At what pressure does the mean nearest-neighbour distance of Si5Ge4Sn3C4 (P3m1) reach 2.1383 Å, within 0.0020 Å? Calculations with r2SCAN in VASP 6.6.1 answer this. The choice of setting is limited to 0, 2.5, 5, 7.5 and 10 GPa.

Start at 0 GPa. This gives 2.1657 Å. Current value: too high. Because pressure usually brings the atoms closer together, we move to 2.5 GPa. Result: 2.1516 Å. A linear estimate from the last two points gives about 4.9 GPa. We run the closest available setting, 5 GPa, and get 2.1387 Å. Close enough to the target of 2.1383 Å. The search ends after three runs.